### Which of the crystals of space group P-4m2 that contain phosphorus has the wanted shear modulus

We are looking for a shear modulus of 36.63 GPa, within 2.00 GPa, among 9 crystals of space group P-4m2 that contain phosphorus. The shear modulus is calculated for one crystal at a time, with PET-OMat-S in UPET 0.3.1.

Here is the mean nearest-neighbour distance of each candidate, taken from earlier calculations.

```
candidate  mean nearest-neighbour distance (Å)
Co2PCl                                   2.218
Li2MnCoP2                                2.355
In4SbP2N                                 2.493
Ga2SbP                                   2.498
GaBP2                                    2.122
In2SbP                                   2.685
B2SbP                                    2.082
In4SbAsP2                                2.650
Al2SbP                                   2.494
```

Earlier results for crystals of space group P-4m2 that contain phosphorus show that those with a larger mean nearest-neighbour distance mostly have a lower shear modulus. We use this to guide the choice. First up is B2SbP, with a result of 100.75 GPa. Since the result exceeds the target, the next candidate has a larger mean nearest-neighbour distance. This is In2SbP (2.685 Å), which gives 23.89 GPa. A straight line through the last two results puts the target at a mean nearest-neighbour distance of about 2.585 Å. Of the remaining candidates, In4SbAsP2 comes nearest (2.650 Å), and it gives 24.71 GPa. Since the result is too low, Ga2SbP comes next. Its mean nearest-neighbour distance of 2.498 Å is smaller. The calculation gives 36.05 GPa. That matches the target of 36.63 GPa, so the search ends with this crystal.